**Finding a crystal with a target density among crystals that contain silicon**

Which of 10 crystals that contain silicon has a density of 4.1 g/cm³, within 0.1 g/cm³? We calculate the density of one candidate at a time with PBEsol in GPAW. We already know the mean atomic mass for all candidates. Here are the values.

```
candidate,mean atomic mass (u)
Zr2TiTaSi4 (Pmmm),65.45
ZrPd3Si3Ge (Pm),70.92
CoNiSiGe (P2_1/m),54.59
Ru2W2Si7Ge (Pm),69.92
ZnCu2SiTe4 (Aem2),91.37
Si3CO8 (Cmmm),18.69
TaSiGe (P4/mmm),93.89
MnFe2Si (Heusler),48.68
V6GaSi (Pm-3),50.43
Ti7TaSi8 (Pmmm),46.29
```

Earlier results for crystals that contain silicon show that those with a higher mean atomic mass mostly have a higher density as well. This trend guides the choice of candidates.

The first candidate is Zr2TiTaSi4, and its density comes out at 6.7 g/cm³. Since the value lies above the target, we choose Si3CO8 for its lower mean atomic mass, 18.69 u. Its result is 4.1 g/cm³. With that, the search finds its crystal and ends.